We seek, among 11 crystals that contain indium, a crystal whose formation energy equals −1.066 eV/atom to within 0.090 eV/atom, calculating the formation energy of each candidate in turn with CP2K 2026.2 using PBE.

Earlier calculations provide the volume per atom for every candidate, as summarised below.

| candidate | structure | volume per atom (Å³) |
|---|---|---|
| AlInO3 | R32 | 10.991 |
| GaIn4As4N | I-4m2 | 25.529 |
| GaInAg2O4 | P2/m | 14.015 |
| AlGaIn2P4 | P3m1 | 23.771 |
| YSc4AlIn2N8 | Pm | 12.030 |
| AlGa2In2Sb5 | R3m | 32.893 |
| Al3In3Sb4As2 | Cm | 30.990 |
| YScAlInO6 | R3 | 12.116 |
| InBi | R-3m | 30.505 |
| Y2ScInN4 | R-3m | 13.549 |
| GaInBi2 | P4/mmm | 28.572 |

Since earlier results for crystals that contain indium show that those with a larger volume per atom mostly have a higher formation energy, the volume per atom of each candidate offered a guide to where its formation energy would lie.

Calculated first, GaIn4As4N has a formation energy of −0.100 eV/atom. Too high a result leads next to GaInAg2O4, whose volume per atom of 14.015 Å³ is smaller, and the calculation gives −1.073 eV/atom. The crystal thus satisfies the requirement, and the search concluded after two runs.